We ask at which pressure the mean nearest-neighbour distance of CaLi2SiO4 (I-42m) reaches 1.7907 Å, within 0.0010 Å. We answer this with rigid-ion Morse calculations in LAMMPS. Calculations are available only at 0, 2.5, 5, 7.5 and 10 GPa.

The first run, at 0 GPa, gives 1.8036 Å. The current result is too high. It is known that pressure usually brings the atoms closer together. This points to 2.5 GPa, which yields 1.7968 Å. Fitting a straight line to the last two points gives roughly 4.7 GPa. The nearest setting we can use is 5 GPa. It returns 1.7905 Å. The target, 1.7907 Å, is thus met within the tolerance. In total the search took three runs.